### Screening of crystals that contain titanium for a chosen shear modulus

Among 11 crystals that contain titanium, I searched for one whose shear modulus is 48 GPa to within 2 GPa. Each candidate was calculated separately with PET-OMat-S in UPET 0.3.1.

The formation energy of each candidate is known from earlier calculations and is listed below.

| candidate | formation energy (eV/atom) |
|---|---|
| ZrTiC2 (P6_3mc) | -0.358 |
| TiTaNb2Ni8 (R3m) | -0.238 |
| TiNb2Cu6Pt (P4mm) | -0.075 |
| HfTiC2 (P6_3mc) | -0.397 |
| Ti6NbCu4Mo (Pmmm) | -0.063 |
| ZrTiCo4Si4 (C2/m) | -0.706 |
| ZrTiCrC (P-6m2) | -0.169 |
| ZrTi2NbSi4 (Pm) | -0.760 |
| TiTaAl6 (C2/m) | -0.363 |
| Ti2CoNiGe2 (Pmn2_1) | -0.637 |
| Ti2NbCN2 (P3m1) | -1.298 |

Earlier results for crystals that contain titanium link the two properties: a higher formation energy mostly means a lower shear modulus. I pick the candidate accordingly. My first calculation was for ZrTiCrC. It gave 57 GPa. Since the value exceeds the target, I took TiNb2Cu6Pt, whose formation energy is higher at -0.075 eV/atom. The result was 47 GPa. This is the crystal the search was meant to find, and no further candidates need checking.